# Screen of crystals of two elements by mean nearest-neighbour distance

The target is a mean nearest-neighbour distance of 2.11 Å, with a tolerance of 0.03 Å, among 11 crystals of two elements. Each candidate is calculated in turn with PET-OMat-S in UPET 0.3.1. The following table lists the known mean atomic mass of each candidate.

| candidate | structure | mean atomic mass (u) |
|---|---|---|
| Ni4N | Pm-3m | 49.76 |
| FeNi3 | Pmmm | 57.98 |
| Ge5C3 | P-43m | 49.90 |
| FeN | zinc blende | 34.93 |
| Zn3Sb2 | Pn-3m | 87.93 |
| ScS | NiAs type | 38.51 |
| ReW | CsCl type | 185.03 |
| Co2Sb | P4/nmm | 79.88 |
| Sn5C3 | Cm | 78.70 |
| ZnAu5 | R32 | 175.04 |
| Ta2N | CdI2 type | 125.30 |

For crystals of two elements, earlier results suggest that the mean nearest-neighbour distance is mostly larger where the mean atomic mass is higher. Candidates are chosen with this in mind.

First in line is Zn3Sb2, with a mean nearest-neighbour distance of 2.78 Å.

Since the value is above the target, a candidate with a lower mean atomic mass is chosen: FeN, at 34.93 u. Its result is 1.83 Å.

A linear estimate from the last two results gives a mean atomic mass of about 50.55 u. With 49.90 u, Ge5C3 is the closest of the remaining crystals, and it yields 2.10 Å.

That makes it the crystal sought, and the search stops after three runs.